The aim here is to find the strain along [0001] under uniaxial stress that gives GaBSbP (P3m1) a phonon-limited hole mobility at 300 K along the stress of 943.14 cm²/(V s) within 10.00 cm²/(V s). All calculations were done with PBEsol in Quantum ESPRESSO 7.5. Mobilities combine HSE06 bands (VASP) with GGA electron–phonon couplings (Quantum ESPRESSO). Only -4.5, -3, -1.5 and 0 % can be used as settings.

A first run at 0 % results in 728.53 cm²/(V s).

The value from the first run, taken at an end of the range, was too low. The settings left to try all lie on the same side of it. Of these, -1.5 % is next, with a result of 813.64 cm²/(V s).

That moved the result toward the target without reaching it, so the next run was further along, at -3 %. It yields 893.73 cm²/(V s).

A linear estimate from the last two points gives about -3.9 %, so I chose the nearest available setting, -4.5 %. This yields 937.98 cm²/(V s).

The value is within the tolerance, so the search was complete after four runs.

The table below lists all runs described above, in the order in which I carried them out.

| strain (%) | phonon-limited hole mobility at 300 K along the stress (cm²/(V s)) |
|---|---|
| 0 | 728.53 |
| -1.5 | 813.64 |
| -3 | 893.73 |
| -4.5 | 937.98 |